**Locating the pressure at which MgZnBrN (R3m) attains a required minimum direct gap**

We sought the pressure at which the minimum direct gap of MgZnBrN (R3m) reaches 1.29 eV, within 0.01 eV, using PBE+D3(BJ) calculations in Quantum ESPRESSO 7.5. Runs are available at 0, 0.5, 1 and 1.5 GPa and at no other settings.

Starting at 0 GPa, we obtain 1.26 eV. An undershoot at the very first run, which used the outermost setting, leaves a single direction open. Moving one step in that direction, to 0.5 GPa, gives 1.29 eV. With the target of 1.29 eV now matched within the tolerance, the search ends after two runs.